Using the unnamed code with r2SCAN+D3(BJ), we calculate the volume per atom of 12 crystals of space group P6_3mc that contain sulfur, one at a time, until one reaches 21.49 Å³ within 0.40 Å³.

We list the known mean atomic mass for each candidate here.

\begin{tabular}{lr}
\hline
candidate & mean atomic mass (u) \\
\hline
CdS & 72.23 \\
In2SeS & 85.17 \\
SnS2 & 60.94 \\
GaInS2 & 62.17 \\
MgS & 28.18 \\
ZnIn2S4 & 60.47 \\
GaS & 50.89 \\
ZrSeS & 67.42 \\
NiS2 & 40.94 \\
Hg3AsSe3SI & 119.17 \\
MoTeS & 85.20 \\
ZnS & 48.72 \\
\hline
\end{tabular}

Among crystals of space group P6_3mc that contain sulfur, a higher mean atomic mass has mostly gone with a larger volume per atom in earlier results. We use this to pick candidates. The first result, for ZrSeS, is 24.43 Å³. To bring the value down, the search moves to a lower mean atomic mass and takes ZnS (48.72 u), which gives 19.28 Å³. A linear estimate from the last two points suggests a mean atomic mass near 56.74 u. Of those left, ZnIn2S4, at 60.47 u, comes closest and yields 22.68 Å³. The value is above the target. The next candidate should have a lower mean atomic mass. GaS has 50.89 u, and it gives 21.53 Å³. That matches the target of 21.49 Å³, so this is the crystal sought.